For Ge4Se3S (Pm), we look for the biaxial strain in the (001) plane that gives a density of 5.26 g/cm³ (within 0.01 g/cm³). Calculations with rev-vdW-DF2 in VASP will tell us. Runs are possible at -3, -2, -1 and 0 %, and at no other setting.

First try: 0 %. This gives 5.09 g/cm³. So far the value is too low. Since stretching a crystal usually lowers its density, the search moves to -1 %. That run gives 5.17 g/cm³. Draw a straight line through the last two runs. It reaches the target at about -2.1 %. The nearest available setting is -2 %. It gives 5.26 g/cm³. That meets the tolerance. No further runs are needed.

All runs are collected in the following table. They appear in the order in which they were done.

```
strain (%),density (g/cm³)
0,5.09
-1,5.17
-2,5.26
```